This section describes a search among 13 crystals that contain aluminium for a band gap of 1.018 eV (tolerance 0.200 eV). Candidates were calculated sequentially with SOGGA11 in VASP.

The table below gives the mean nearest-neighbour distance of each candidate, taken from earlier calculations.

```
candidate          mean nearest-neighbour distance (Å)
CaAlPO (P6_3mc)                                 2.0636
Ga3AlAs4 (Amm2)                                 2.4529
VAl2Mo5 (P-4m2)                                 2.5300
Al2WMo5 (P-4m2)                                 2.5479
CaAlAsO (P6_3mc)                                2.0904
ScAlN2 (P4/nmm)                                 2.0100
Al2RuMo5 (P-4m2)                                2.5209
BaAlGaO4 (P6_3)                                 1.9450
Mg2AlAgS4 (I-42m)                               2.3599
Mg2AlAgS4 (Aem2)                                2.3495
Ba2Al3GaO8 (P3)                                 1.9365
InAlN2 (P-4m2)                                  1.9739
AlGa3P4 (Amm2)                                  2.3606
```

For crystals that contain aluminium, earlier calculations indicate that the band gap is mostly smaller where the mean nearest-neighbour distance is larger. This relation informed the order in which candidates were examined.

We began with Mg2AlAgS4 (I-42m), obtaining a band gap of 2.291 eV. As the result exceeds the target, we turned to Al2WMo5, whose mean nearest-neighbour distance is larger (2.5479 Å). The calculated value is 0.000 eV. From the last two results, a linear estimate gives a mean nearest-neighbour distance of approximately 2.4644 Å. Among the candidates not yet calculated, Ga3AlAs4 (2.4529 Å) is nearest, and its value is 0.879 eV. This crystal is therefore the one sought, and the search ends here.